Finding the biaxial strain in its plane that gives SnO (single layer) its wanted mean nearest-neighbour distance

At which biaxial strain in its plane does the mean nearest-neighbour distance of SnO (single layer) reach 2.118 Å, within 0.001 Å? Calculations with PBEsol in GPAW 26.7.0 answer this. Only the settings -1.6, -0.8, 0, +0.8 and +1.6 % are available for a run, and the search stays within them.

We start at -1.6 % and obtain 2.126 Å. The search starts at the end of the available range, but the value there is too high. As a result, every remaining candidate lies on one side, and -0.8 % comes next. It yields 2.124 Å. A linear estimate from the last two runs puts the target near +1.60 %. We run the nearest available setting, +1.6 %, and obtain 2.118 Å. The result falls within the tolerance, which completes the search.